For InS (Pnnm), the question is which share of S replaced by Se gives a mean nearest-neighbour distance of 2.520 Å within 0.003 Å. It is answered with PBEsol calculations, run in GPAW 26.7.0. Calculations can be run only at the settings 0, 12.5, 50, 75 and 100 %, so the answer has to be taken from among these values.

At 75 %, the first run yields 2.594 Å. With the result too high and only one point so far, a second run at 100 % is needed. It yields 2.639 Å. Following a straight line through the last two runs, the target lies near 34 %. The next run uses 50 %, the nearest setting, and gives 2.564 Å. A straight line through the last two runs reaches the target at about 21 %. The nearest available setting is 12.5 %, which gives 2.526 Å. The last step went the right way but not far enough, so the next run is at 0 %, further on. It gives 2.513 Å. The search ends without a match. The target, 2.520 Å, lies between the results of the neighbouring settings 0 % and 12.5 %, and both miss it by more than the tolerance. The nearest is 12.5 % at 2.526 Å, and linear interpolation places the target near 7 %.